The task is to find the biaxial strain in the (001) plane at which SnF4 (I4/mmm) has a volume per atom of 12.36 Å³, to within 0.04 Å³, using calculations with LDA in GPAW. For this task, the runs have been set up at -1.6, -0.8, 0, +0.8 and +1.6 % and at no other settings.

Our first run is at 0 %, and it comes out at 12.18 Å³.

Since the value is too low and stretching a crystal usually gives it more volume, there is no need to test settings on the other side. The next run, at +0.8 %, produces 12.36 Å³. This meets the target of 12.36 Å³ within the tolerance, and the search is complete.